Among 16 films with (11-20) faces that contain palladium we look for a crystal whose surface energy is 1.59 J/m² to within 0.05 J/m². Each candidate is calculated separately with PBE, using VASP 6.6.1.

The table below gives the mean nearest-neighbour distance of every candidate, taken from earlier calculations.

```
candidate,crystal structure,film,mean nearest-neighbour distance (Å)
FePd(11-20),R-3m,5.4 Å,2.5151
AuPd(11-20),R-3m,8.6 Å,2.7884
PdBi(11-20),NiAs type,13.0 Å,2.8179
NiPd(11-20),R-3m,4.0 Å,2.4984
Co2Pd(11-20),CdI2 type,5.3 Å,2.4152
Pd2BiSb(11-20),P-6m2,6.3 Å,2.7052
PdTeSe(11-20),P3m1,3.9 Å,2.5365
CoPd(11-20),R-3m,8.0 Å,2.5098
PdTe(11-20),NiAs type,10.5 Å,2.7222
CoPdO2(11-20),R-3m,7.2 Å,1.9015
NiPdGe(11-20),P3m1,8.1 Å,2.4206
PdPtTe2(11-20),R3m,8.0 Å,2.6129
Pd2Ir2SiGe(11-20),P3m1,6.2 Å,2.4342
PdRuSi4(11-20),R-3m,6.0 Å,2.4181
AuPdSn2(11-20),P-3m1,4.2 Å,2.7198
CoNiPd(11-20),P3m1,3.9 Å,2.4036
```

For films with (11-20) faces that contain palladium, earlier results suggest that a larger mean nearest-neighbour distance usually comes with a lower surface energy, so the choice follows that trend.

We start with Co2Pd(11-20), which gives 1.81 J/m².

The last value is too high. Choosing a larger mean nearest-neighbour distance leads to CoPd(11-20), with a mean nearest-neighbour distance of 2.5098 Å, which gives 1.65 J/m².

Joining the last two results by a straight line gives a mean nearest-neighbour distance of about 2.5453 Å for the target. Among those left, PdTeSe(11-20) is closest, at 2.5365 Å, and it gives 0.35 J/m².

Since the value falls short of the target, we turn to a crystal with a smaller mean nearest-neighbour distance, FePd(11-20) (2.5151 Å). Its result is 1.61 J/m².

With a result this close to 1.59 J/m², this crystal is the one looked for, and the search is complete.